The target is a minimum optical phonon frequency of 74.9 cm⁻¹ for ThTc2Si2 (I4/mmm), with a tolerance of 0.2 cm⁻¹. The setting varied is biaxial strain in the (001) plane, and each point is calculated with r2SCAN in the unnamed plane-wave code. Runs are restricted to -1.6, -0.8, 0, +0.8 and +1.6 %, with no intermediate settings possible.

The first run, at -0.8 %, gives 79.5 cm⁻¹. This is too high, and one run does not show which way to go. A second run at +0.8 % gives 75.4 cm⁻¹. The last step helped but fell short. The run at +1.6 %, further along, gives 74.8 cm⁻¹. With the result this close to 74.9 cm⁻¹, within the tolerance, no further runs are needed. The search took three runs.